## Locating the biaxial strain in the (100) plane that yields a desired density for ZnCdCl4 (C2/m)

This section locates the biaxial strain in the (100) plane at which the calculated density of ZnCdCl4 (C2/m) equals 3.89 g/cm³, within 0.01 g/cm³. All runs use PET-MAD-S 1.6+D3(BJ) in UPET 0.3.1. The accessible settings are restricted to -1.2, 0, +1.2 and +2.4 %.

We start at -1.2 % and obtain 3.93 g/cm³. The value obtained so far is too high. It is known that stretching a crystal usually lowers its density, so the search moves to 0 % and obtains 3.87 g/cm³. Between the neighbouring settings -1.2 % and 0 %, the results enclose the target of 3.89 g/cm³ without either falling inside the tolerance. The best available value is 3.87 g/cm³, obtained with 0 %. Interpolating linearly, the target would be reached at about -0.4 %.